# Screening crystals of two elements for a given longitudinal speed of sound

The task is to find, among 15 crystals of two elements, one with a longitudinal speed of sound within 0.1 km/s of 5.5 km/s. Each candidate requires a separate MEAM calculation in LAMMPS 22 Jul 2025. Known mean atomic mass of the candidates:

| candidate | structure | mean atomic mass (u) |
|---|---|---|
| Ni2Pd | CdI2 type | 74.60 |
| ZrAg | R-3m | 99.55 |
| MnFe3 | P2/m | 55.62 |
| AlCo | CsCl type | 42.96 |
| Ni7Pd | P2/m | 64.66 |
| NiPd5 | P-3m1 | 98.47 |
| FeCo3 | C2/m | 58.16 |
| Co7Ni | Pmm2 | 58.90 |
| Ni4Pd | C2/m | 68.24 |
| CoNi4 | I4/m | 58.74 |
| Co7Ni | Fm-3m | 58.90 |
| FePd3 | I4/mmm | 93.78 |
| ZrAg | P4/nmm | 99.55 |
| Ni3Pd | Pmmn | 70.62 |
| Co2Ni5 | Immm | 58.76 |

In earlier results for crystals of two elements, the longitudinal speed of sound mostly falls as the mean atomic mass rises: a higher mean atomic mass goes with a lower longitudinal speed of sound. The candidates are chosen accordingly.

Starting with FeCo3, the calculated longitudinal speed of sound is 6.0 km/s.

Since the value lies above the target, Ni3Pd is chosen for its higher mean atomic mass of 70.62 u. It yields 5.4 km/s.

This is the crystal sought. The search is complete after two runs.